Selection among crystals of four elements by effective electron mass

The search covers 13 crystals of four elements. Its aim is an effective electron mass of 0.68 mₑ, within 0.04 mₑ. Each step is one calculation with r2SCAN+D3(BJ)-ATM in the unnamed code. Earlier calculations provide the band gap for all candidates. The table gives them.

| candidate | structure | band gap (eV) |
|---|---|---|
| SbI3Cl5F3 | P1 | 1.913 |
| Ag2AsPN4 | I-4 | 1.696 |
| SrCaTi2O6 | Amm2 | 2.489 |
| CaInAsO | P6_3mc | 1.336 |
| LaAgSeO | P3m1 | 0.298 |
| Ba2CuO2F | R-3m | 2.521 |
| SrCaZr2O6 | Cmmm | 3.849 |
| Mg2Zn2CdSe5 | Imm2 | 2.041 |
| MgAg2GeSe4 | I-4 | 1.022 |
| BaHfAl2O6 | R32 | 3.802 |
| NaY2CuS4 | Cmcm | 1.145 |
| LaScAl2O6 | P4/mmm | 2.383 |
| Al2GaIn2N5 | R3m | 1.104 |

The choice of candidate follows a rule for crystals of four elements. In earlier results, a larger band gap mostly came with a larger effective electron mass. The calculation for CaInAsO comes first. Its effective electron mass is 0.18 mₑ. This is below the target. The next candidate should have a larger band gap. The choice is SrCaTi2O6 (2.489 eV), which gives 0.67 mₑ. The crystal matches the target within the tolerance. No further candidates are needed.